The aim is to find the pressure at which Co2NiIr (P4/mmm) has a density of 13.21 g/cm³ (tolerance 0.04 g/cm³). Calculations were run with PBE in Quantum ESPRESSO 7.5. The available settings are limited to 0, 4, 8, 12 and 16 GPa.

The search begins at 16 GPa, which yields 13.60 g/cm³. It is known that pressure raises the density. As the value at this point was too high, 12 GPa was chosen next and returned 13.41 g/cm³. Drawing a straight line through the last two results puts the target near 7.8 GPa. At 8 GPa, the nearest setting available, the value is 13.21 g/cm³. As this is close enough to the target of 13.21 g/cm³, no further runs were needed.

Each run mentioned above appears in the table that follows, listed in the order in which it was carried out.

```
pressure (GPa)  density (g/cm³)
16                        13.60
12                        13.41
8                         13.21
```